The mean nearest-neighbour distance of TaAs (I4_1md) as a function of pressure, and where it meets the target

At what pressure does the mean nearest-neighbour distance of TaAs (I4_1md) come to 2.565 Å, within 0.002 Å? Calculations with PBEsol in VASP will settle this. We should keep in mind that runs can only be made at the following settings: 0, 4, 8 and 12 GPa.

The first run, at 0 GPa, gives 2.597 Å. The value so far is too high. Since pressure usually brings the atoms closer together, the next setting should lie on the side this indicates, and so we take 8 GPa, which gives 2.564 Å. This result is within the tolerance, so the search is finished.